### Search over pressure for a target lattice parameter c of BaVZnO4 (I4mm)

This search looks for the pressure at which BaVZnO4 (I4mm) reaches a lattice parameter c of 12.8912 Å, within 0.0300 Å. I ran the calculations with LDA in VASP 6.6.1. My runs are restricted to a fixed set of settings, namely 0, 2.5, 5 and 10 GPa.

The first run, at 0 GPa, gave 13.1494 Å. At this point the result is too high. I know that pressure usually shortens the lattice parameters, so the next setting to try is 2.5 GPa. It gave 13.0099 Å.

From a straight line through the last two runs I expected the target near 4.6 GPa. The run at 5 GPa, the nearest setting, gave 12.8764 Å. The result lies within the tolerance of the target, so no further runs are needed.

I summarize the runs in the table that follows, keeping the order in which they were run.

\begin{tabular}{lr}
\hline
pressure (GPa) & c (Å) \\
\hline
0 & 13.1494 \\
2.5 & 13.0099 \\
5 & 12.8764 \\
\hline
\end{tabular}